Selecting a crystal by its density from among crystals of space group P4/nmm

The task is to find, among 15 crystals of space group P4/nmm, a crystal with a density of 7.91 g/cm³, within 0.20 g/cm³. Candidates are calculated one after another with WC in SIESTA 5.4.2. The candidates and their known mean atomic mass are as follows.

| candidate | mean atomic mass (u) |
|---|---|
| LaCuSO | 62.6 |
| TaPO5 | 41.7 |
| YN | 51.5 |
| LaFeAsO | 71.4 |
| CaLiSb | 56.3 |
| LiBeBi | 75.0 |
| TiAg | 77.9 |
| AlCu | 45.3 |
| KLiTe | 57.9 |
| LaZn2AlAs | 74.3 |
| NaCuSe | 55.2 |
| SrAgOF | 57.6 |
| LaClO | 63.5 |
| InBi | 161.9 |
| CaCdPF | 50.6 |

Among crystals of space group P4/nmm, a higher mean atomic mass has mostly been found together with a higher density in earlier results. The search makes use of this.

For InBi, taken first, the result is 8.96 g/cm³.

This is too high, so a crystal with a lower mean atomic mass is chosen next: TiAg, with a mean atomic mass of 77.9 u. It gives 7.77 g/cm³.

Since this is within the tolerance, this crystal is the one that was looked for.